### Determination of the strain along [0001] under uniaxial stress at which PdTe (NiAs type) attains a specified density

The density of PdTe (NiAs type) is to be brought to 9.322 g/cm³, within 0.006 g/cm³, by adjusting the strain along [0001] under uniaxial stress. Each run is a PBEsol calculation in the unnamed plane-wave code. Only the settings -3.6, -2.4, -1.2 and 0 % may be used for the runs.

Starting at -3.6 %, one obtains 9.363 g/cm³. The search has so far produced a value that is too high. Because stretching a crystal usually lowers its density, it proceeds to -2.4 %, where the result is 9.323 g/cm³. This falls within the tolerance of the target, so the search ends.